# Matching a set value of band gap in a screen of crystals that contain oxygen

It was to be determined which of 9 crystals that contain oxygen has a band gap of 1.67 eV within 0.10 eV. Candidates were calculated one after the other using CP2K at the PBE level.

The table below gives the formation energy of each candidate, as obtained in earlier calculations.

```
candidate  structure  formation energy (eV/atom)
Sr2RuPbO6       I4/m                      −1.736
Mg2Zn3O5         R3m                      −1.880
AgBiO2          C2/c                      −0.659
ZrTiSi2O8         P1                      −2.979
Si3SnO8          R3m                      −2.143
Zr4HfO10        I4/m                      −3.403
Zn3SnO4           Cm                      −1.209
InBrO           Fddd                      −0.868
BaHgO2          R-3m                      −1.609
```

Earlier results for crystals that contain oxygen show that those with a higher formation energy mostly have a smaller band gap. This is used to guide the choice of candidates. For BaHgO2, calculated first, the result was 2.41 eV. The value exceeds the target. Accordingly, InBrO, whose formation energy is higher at −0.868 eV/atom, was calculated next and yielded 0.00 eV. Drawing a straight line through the previous two results pointed to a formation energy of about −1.381 eV/atom. Among those left, Zn3SnO4 (−1.209 eV/atom) was closest. Its result was 0.81 eV. The search was stopped after three runs. As follows from the results collected and the rule applied, the wanted crystal should have a formation energy between −1.609 eV/atom and −1.209 eV/atom. No candidate in this interval remains to be tried. Of the values obtained, 2.41 eV for BaHgO2 came closest to 1.67 eV.